Of 14 crystals of four elements, which reaches a formation energy of -1.659 eV/atom, within 0.100 eV/atom? Calculations with SevenNet-l3i5 in SevenNet answer this, one candidate at a time.

Each candidate is listed with its known mean atomic mass:

```
candidate    structure  mean atomic mass (u)
ZrTa2CN2            Cm                    82
HfMoSiC            R3m                    79
SrCaTi2O6        Fm-3m                    32
CsLaTi2Te6       P-6m2                   113
Al3Ga2Sb2N3        R3m                    51
YTaSi2O8         I-4m2                    38
CsLaSn2O6        I-42m                    61
K2TaNbS6        P4/mmm                    54
ScGaIn2O6        P-6m2                    44
ScGaInN3          P3m1                    45
SrCaSn2Se6      P4/mmm                    84
Sr4TiRuO8         Cmmm                    45
Al2SnPbO6         Pmm2                    48
Sr3Cu2PbO6         P-1                    58
```

Within crystals of four elements, earlier results show mean atomic mass and formation energy mostly rising together, a higher mean atomic mass with a higher formation energy. This guides the search. The search starts with K2TaNbS6, which gives -0.958 eV/atom. The value lies above the target, so YTaSi2O8 is chosen for its lower mean atomic mass, 38 u. It yields -2.939 eV/atom. Drawing a straight line through the two most recent results points to a mean atomic mass of roughly 48 u. Among the candidates left, Al2SnPbO6 lies closest, at 48 u, and its calculation returned -1.593 eV/atom. The result is within the tolerance. This crystal is the one sought, found after three runs.